Among 13 crystals that contain titanium, we look for a Young's modulus of 104.16 GPa, to within 10.00 GPa, running PET-OMat-S in UPET for one candidate after another. Listed below is the formation energy for each candidate, taken from earlier calculations.

\begin{tabular}{lrr}
\hline
candidate & structure & formation energy (eV/atom) \\
\hline
TiGaAu & half-Heusler & -0.4105 \\
TiAlNiCu & P4mm & -0.3639 \\
ZrHfTi2Si4 & P-1 & -0.8007 \\
Hf4TiCrC2N4 & Amm2 & -1.3067 \\
ZrTi9Ge6 & Amm2 & -0.7157 \\
Ti3AlCoNiRh2 & Amm2 & -0.6227 \\
TiTaPt2Si4 & P2/m & -0.5288 \\
Hf4TiB5 & Immm & -0.3858 \\
TiTaNb4N6 & P3m1 & -1.0585 \\
Ti2NiIrGe2 & Pmn2\_1 & -0.6824 \\
Ti3Cu2Mo & P4/mmm & -0.1032 \\
TiFePd & Imma & -0.2185 \\
Ti2NbC2N & I4mm & -1.0551 \\
\hline
\end{tabular}

Guiding the choice is a trend from earlier results for crystals that contain titanium: those with a higher formation energy mostly have a lower Young's modulus. Starting with Ti2NiIrGe2 gives 186.63 GPa. With the value too high, Hf4TiB5 is tried next for its higher formation energy of -0.3858 eV/atom. Result: 178.64 GPa. That is too high, so a crystal with a higher formation energy is next: Ti3Cu2Mo, whose formation energy is -0.1032 eV/atom. It gives 105.11 GPa. That matches the target of 104.16 GPa, so this is the crystal the search was looking for. Total: three runs.